# Finding a crystal with a given elastic constant C12 among crystals that contain ruthenium

Among 10 crystals that contain ruthenium, we look for an elastic constant C12 of 158.1 GPa within 6.0 GPa. Candidates are run one after another with PBE in the unnamed code.

Below, each candidate is listed with its formation energy from earlier calculations.

```
candidate            structure  formation energy (eV/atom)
PtRu5                    P-6m2                       0.007
AlRu                 CsCl type                      −0.646
TiAlRu2                Heusler                      −0.743
RuMoN2                    R-3m                       0.367
Hf3Ru2                  P6_3/m                      −0.209
InRuSn4                 I4/mcm                      −0.019
Ti3Ta3Cu2Ru4             P-3m1                      −0.360
Cs4PtRuF12               P-3m1                      −2.265
CaRuO3        cubic perovskite                      −1.666
Sc2Ni3Ru3C2              P-4m2                      −0.303
```

For crystals that contain ruthenium, earlier results mostly pair a higher formation energy with a higher elastic constant C12. Candidates are picked with this in mind.

1. Starting from TiAlRu2, the calculated elastic constant C12 is 148.4 GPa.
2. The value lies below the target. Next is AlRu, whose formation energy of −0.646 eV/atom is higher, and it gives 148.5 GPa.
3. With the result too low, we turn to Ti3Ta3Cu2Ru4, which has a higher formation energy (−0.360 eV/atom). Result: 158.2 GPa.

That matches the target of 158.1 GPa, and the search among crystals stops here.